**Selecting from hafnium-doped crystals that contain oxygen by substitution energy**

Which of 10 hafnium-doped crystals that contain oxygen has a substitution energy of -1.566 eV, within 0.080 eV? We calculate the substitution energy for one candidate at a time, with PET-OMat-S in UPET.

We already know the change in volume per atom of every candidate from earlier calculations. Here they are.

```
candidate	crystal structure	defect	change in volume (%)
IrO2	rutile	Hf-doped, cell of 24 atoms	2.2
Zr3TiO8	I-42m	Hf-doped, cell of 48 atoms	-0.2
ScAlO3	Pnma	Hf-doped, cell of 40 atoms	-0.1
NbAlO4	C2/m	Hf-doped, cell of 36 atoms	0.7
ZrTiO4	P2/c	Hf-doped, cell of 24 atoms	-0.3
Zr2SiGeO8	I-4	Hf-doped, cell of 24 atoms	-0.5
Y2Si2O7	C2/m	Hf-doped, cell of 33 atoms	-2.0
ZrTi3O8	C222	Hf-doped, cell of 36 atoms	1.7
YCuO2	R-3m	Hf-doped, cell of 28 atoms	-2.1
TaNO	P2_1/c	Hf-doped, cell of 24 atoms	1.2
```

For hafnium-doped crystals that contain oxygen, earlier results link the two properties: when the change in volume per atom is larger, the substitution energy is mostly lower. We choose candidates with this in mind.

Hf-doped IrO2 goes first. It gives -7.379 eV.

Below the target. Next comes Hf-doped Y2Si2O7, with a smaller change in volume per atom of -2.0 %. It gives 1.343 eV.

The last two results give a linear estimate: a change in volume per atom of about -0.6 %. We take Hf-doped Zr2SiGeO8, at -0.5 %, as the nearest remaining candidate. It gives -0.298 eV.

A straight line through the last two results puts the target at a change in volume per atom of about 0.7 %. Hf-doped NbAlO4 comes nearest among those left, with 0.7 %. It gives -0.910 eV.

The linear estimate gives a change in volume per atom of about 2.0 %. Of the crystals left, Hf-doped ZrTi3O8 lies nearest, at 1.7 %. We get -1.511 eV.

This crystal meets the target. No further calculation is needed.